The question was at which pressure KScPb2O6 (Amm2) would have a lattice parameter a of 8.3017 Å, to within 0.0100 Å. Calculations with r2SCAN in VASP 6.6.1 were used to answer it. For this question, the available settings were 0, 4, 8 and 12 GPa, and each run used one of these values.

The first setting tried was 0 GPa, and the result was 8.4379 Å. At this point the value was too high. From physics, pressure usually shortens the lattice parameters. Following this, 4 GPa was run next and gave 8.3681 Å. A linear estimate based on the last two runs gave about 7.8 GPa. The run at the nearest available setting, 8 GPa, gave 8.2986 Å. Since this lay within the tolerance, no further runs were needed, and three runs had been made in total.